### Strain along [001] under uniaxial stress as a control on the density of Ta2MoC3 (C2/m)

Using r2SCAN in VASP, we searched for the strain along [001] under uniaxial stress giving a density of 12.47 g/cm³ for Ta2MoC3 (C2/m), to within 0.01 g/cm³. Runs were possible only at -1.5, -0.75, 0, +0.75 and +1.5 %.

At 0 %, the first result was 12.52 g/cm³. Because stretching a crystal usually lowers its density, and the value so far was too high, we moved to +1.5 %. It gave 12.43 g/cm³. From a straight line through the last two points, the target lay at about +0.83 %. The run at +0.75 %, the nearest setting, gave 12.47 g/cm³. The value was within the tolerance, which ended the search.